Here we search 8 crystals that contain sodium for a minimum direct gap of 2.160 eV within 0.200 eV. We run evGW0@r2SCAN calculations in VASP 6.6.1, one candidate after the other. Before these calculations, the structures had been relaxed with PBEsol, which is not the method used for the values here. The mean atomic mass of all candidates is known beforehand and is given in the table.

| candidate | structure | mean atomic mass (u) |
|---|---|---|
| Na2GaH4ClO4 | P4/nmm | 18.3 |
| CsNa2P | Heusler | 52.5 |
| Na2ScH4ClO4 | P4/nmm | 16.2 |
| CsNa2Sb | Heusler | 75.2 |
| Na2BH4ClO4 | P4/nmm | 13.4 |
| CsNa2As | Heusler | 63.5 |
| Na2AlH4ClO4 | P4/nmm | 14.7 |
| NaHS | Pmc2_1 | 18.7 |

Earlier results for crystals that contain sodium show that those with a higher mean atomic mass mostly have a smaller minimum direct gap. We use this to guide the choice. For Na2BH4ClO4, our first candidate, the calculation gives 8.448 eV. The result is above the target, so the next candidate should have a higher mean atomic mass. We take CsNa2As, whose mean atomic mass is 63.5 u, and get 1.774 eV. Too low. We therefore choose CsNa2P, with a lower mean atomic mass of 52.5 u, and obtain 2.252 eV. The answer is CsNa2P: its 2.252 eV meets the target, and we needed three runs to find it.